## Screening crystals that contain arsenic for a wanted band gap

Out of 10 crystals that contain arsenic, which one has a band gap of 0.7 eV, to within 0.1 eV? I calculated the candidates one by one with G0W0@PBE in VASP 6.6.1. For the structures themselves, a relaxation with PBEsol was done first, and these calculations start from it. Here is the mean atomic mass of every candidate, which is already available.

```
candidate	mean atomic mass (u)
K2SnAs2S6 (P-3)	49.01
PdAs2 (C2/c)	85.42
LiZnAs (half-Heusler)	49.08
Al3InSb2As2 (P-4m2)	73.64
GaInAsP (Pmn2_1)	72.61
LiAsO3 (R-3)	25.97
Al3As2P (P3m1)	43.63
CaMg2BiAs (P3m1)	74.52
BaLiAs (P-6m2)	73.06
Al2Ga2As3P (Amm2)	56.14
```

In crystals that contain arsenic, the mean atomic mass and band gap have tended to move in opposite directions in earlier results: a higher mean atomic mass mostly means a smaller band gap. That guides the search.

I started with Al2Ga2As3P, whose band gap comes out as 1.8 eV. Since the result is too high, I moved to a crystal with a higher mean atomic mass, namely BaLiAs (73.06 u), which gives 1.1 eV. Drawing a straight line through the last two points, the target corresponds to a mean atomic mass near 82.73 u. The nearest remaining crystal is PdAs2 (85.42 u), which gives 0.7 eV. With this result the crystal counts as a match for 0.7 eV, and no further candidates need to be checked.